The question is at which share of P replaced by As the band gap of AlGa2In2P5 (Cm) reaches 0.9 eV, to within 0.1 eV. We answer it by calculation with PBEsol+D3(BJ) in GPAW. For the structures themselves we relied on a previous relaxation with PBEsol. We should keep in mind that runs can only be made at the following settings: 0, 40, 60, 80 and 100 %.

We begin at 0 % and obtain 1.4 eV.

With the first run at one end of the range and its value too high, there is only one direction left to search. 40 % comes next and yields 0.9 eV.

With this the target of 0.9 eV is reached within the tolerance, and the search ends after two runs.